## Search of crystals of space group P-6m2 for a wanted Young's modulus

For 10 crystals of space group P-6m2, the aim was to find one with a Young's modulus of 115.86 GPa, within 6.00 GPa. The Young's modulus was obtained one candidate at a time, with SevenNet-l3i5 in SevenNet 0.13.0.

For each candidate the mean nearest-neighbour distance was known beforehand from earlier calculations, as shown in the following table.

```json
[
  {"candidate": "MgHfInC", "mean nearest-neighbour distance (Å)": 2.48},
  {"candidate": "Cu6PtRh", "mean nearest-neighbour distance (Å)": 2.60},
  {"candidate": "Hf6BiSb", "mean nearest-neighbour distance (Å)": 3.10},
  {"candidate": "Y2ScAlO6", "mean nearest-neighbour distance (Å)": 2.03},
  {"candidate": "TaVN2", "mean nearest-neighbour distance (Å)": 2.13},
  {"candidate": "ZrCo6Si3Ge3", "mean nearest-neighbour distance (Å)": 2.40},
  {"candidate": "MgZrInC", "mean nearest-neighbour distance (Å)": 2.51},
  {"candidate": "Al3Cu3Rh2", "mean nearest-neighbour distance (Å)": 2.48},
  {"candidate": "MgTiInC", "mean nearest-neighbour distance (Å)": 2.41},
  {"candidate": "Ti6GaAs", "mean nearest-neighbour distance (Å)": 2.81}
]
```

The candidates were chosen with the help of earlier results for crystals of space group P-6m2, in which a larger mean nearest-neighbour distance mostly goes together with a lower Young's modulus.

A value of 183.22 GPa was obtained for Y2ScAlO6, the first candidate.

Too high a result was obtained, and the next candidate, ZrCo6Si3Ge3, was picked for its larger mean nearest-neighbour distance of 2.40 Å. Its result is 209.95 GPa.

The rule of thumb did not hold for ZrCo6Si3Ge3: its result lies further from the target. So more than the mean nearest-neighbour distance counts, and further candidates were calculated. To bring the result down, Ti6GaAs was taken next, as its mean nearest-neighbour distance of 2.81 Å is larger. It gave 67.05 GPa.

The last two results, joined by a straight line, reach the target at a mean nearest-neighbour distance of about 2.67 Å. The candidate nearest to this, Cu6PtRh (2.60 Å), gave 118.56 GPa.

This lies within the tolerance, and the search was stopped after four runs, with this crystal as the result.